The aim is to find, among 13 crystals of space group R32, one with a mean nearest-neighbour distance of 2.0187 Å, within 0.0500 Å. Candidates are calculated one by one with PBEsol in VASP. Each candidate's mean atomic mass, known beforehand, is given below.

| candidate | mean atomic mass (u) |
|---|---|
| BeCd5 | 95.18 |
| CdSiO3 | 37.70 |
| RbBe2BO3F2 | 22.26 |
| SrTiAl2O6 | 28.54 |
| InAg5 | 109.03 |
| KLiNb2S6 | 42.42 |
| CuSiO3 | 27.93 |
| LaAlFe2O6 | 37.36 |
| MgZrAl2O6 | 26.55 |
| BaGa2SnO6 | 49.15 |
| BaCO3 | 39.47 |
| Y2SnPbO6 | 59.97 |
| V2In3As3 | 83.89 |

Among crystals of space group R32, a higher mean atomic mass has mostly gone with a larger mean nearest-neighbour distance in earlier results. The choice follows this trend.

The first candidate is InAg5, with a mean nearest-neighbour distance of 2.8864 Å. Too high. Next comes BaGa2SnO6, with a lower mean atomic mass of 49.15 u. Result: 2.0218 Å. This is the crystal that was looked for, so the search ends.